The aim here is to find at which biaxial strain in the (0001) plane the mean nearest-neighbour distance of Ba2TaBiO6 (R-3) comes to 2.160 Å, within 0.002 Å. I answer this with PBEsol calculations in SIESTA 5.4.2. Calculations can be carried out only at the following settings: -2, -1, 0, +1 and +2 %.

I started the search at 0 %, which gave 2.168 Å. The value obtained so far was too high. Since stretching a crystal usually moves its atoms apart, I chose -1 % as the next setting, which gave 2.159 Å. This lies within the tolerance around the target of 2.160 Å, so I ended the search after two runs.